The task is to find which of 16 crystals of four elements has a minimum direct gap of 3.08 eV, within 0.10 eV. The minimum direct gap is calculated for one candidate at a time with LDA in CP2K.

Earlier calculations give the formation energy of each candidate, listed in the table below.

```
candidate,structure,formation energy (eV/atom)
AlBAsN,R3m,-0.7522
LaYSc2O6,I-42m,-3.7935
Y2ScGaN4,R-3m,-1.6977
ScAlB2N4,P3m1,-1.1906
Al2GaIn2As5,Imm2,-0.3399
GaInTl2Se4,I-42m,-0.5063
YBiSe2S,R3m,-1.2049
ZrTiCo2Sb2,P-4m2,-0.7254
Y2Sc2InN5,C2/m,-1.7896
B4SbAsP2,Pmm2,-0.0736
ZnCdC2O6,R-3,-1.6093
AlAgSeS,I2_12_12_1,-0.7308
ScGe2SbTe5,P3m1,-0.4118
B6AsP2N3,P31m,-0.3398
Al5BPN5,P3m1,-1.5097
CdSiH2O4,Pm,-1.8941
```

The search is guided by a trend seen in earlier results for crystals of four elements. Those with a higher formation energy mostly have a smaller minimum direct gap.

The search begins with Al5BPN5, whose minimum direct gap is 1.76 eV. The result is below the target. We move to a crystal with a lower formation energy, CdSiH2O4 at -1.8941 eV/atom, and obtain 2.74 eV. That is too low, so the next candidate has a lower formation energy: LaYSc2O6, with -3.7935 eV/atom. It gives 3.14 eV. That settles it after three runs: this crystal is the one we were looking for.